Using rev-vdW-DF2 in VASP, we search for the biaxial strain in the (010) plane at which the band gap of GeSn3O4 (P2_1) comes to 1.408 eV, allowing a deviation of 0.008 eV. We can run the calculation only at -3, -2, -1 and 0 %.

We start the search at 0 %, which gives 1.463 eV. An extreme setting starts the search, and its result exceeds the target. This leaves candidates on one side only. Among them, −1 % comes next and gives 1.425 eV. The last step goes the right way but not far enough, so we move on to −2 %. It gives 1.387 eV. No available setting meets the target of 1.408 eV. It lies between the results for the neighbouring settings −2 % and −1 %, but both miss the tolerance. The search reports −1 % as the closest, with 1.425 eV, and a linear interpolation places the target at about −1.4 %.